# Tuning the volume per atom of In2O3 (Pbcn) by share of In replaced by Al

For In2O3 (Pbcn), we need the share of In replaced by Al at which its volume per atom comes to 8.45 Å³ within 0.20 Å³. We find it with SevenNet-0 runs in SevenNet. Only the settings 0, 37.5, 62.5, 75 and 100 % are available for runs.

Starting at 0 %, the calculation yields 12.86 Å³. Starting from an extreme setting left just one direction open once the first value proved too high. Next in line is 37.5 %, which yields 10.94 Å³. Next, a linear estimate: about 86 %. The nearest available setting is 75 %, and it gives 9.43 Å³. Drawing a straight line through the last two points puts the target near 99 %. We run the closest available setting, 100 %, and get 8.57 Å³. The search ends at 100 % with 8.57 Å³, after four runs.

All runs, in the sequence in which they were carried out, are collected here.

| share replaced (%) | volume per atom (Å³) |
|---|---|
| 0 | 12.86 |
| 37.5 | 10.94 |
| 75 | 9.43 |
| 100 | 8.57 |